Here's the question. We have 12 crystals of space group R3m. Which one has a volume per atom of 17.1 Å³, within 0.8 Å³? We calculate the volume per atom with PET-OMat-S in UPET 0.3.1, one candidate at a time.

Here's the mean atomic mass of each candidate. That part is known already.

```
candidate   mean atomic mass (u)
RuPbP2                        93
FeNiPdPt                     104
CrCdS2                        57
Si3GePbC5                     42
MnCd4Te4Se                   109
ZnSnTeSe                      98
Li5AlAgSn                     36
AgBS2                         46
ScZnGaO4                      35
GaIn3As3N                     82
AlGa3P4                       45
InCu2BiSb2                   116
```

Here is a useful trend. Among crystals of space group R3m, when the mean atomic mass is higher, the volume per atom is mostly larger too. Earlier results show this. We follow it. Start with GaIn3As3N. It comes out at 25.1 Å³. Too high. So next we want a lower mean atomic mass. That's AgBS2, at 46 u. It gives 16.6 Å³. Target met. AgBS2 gives 16.6 Å³, after two runs in total.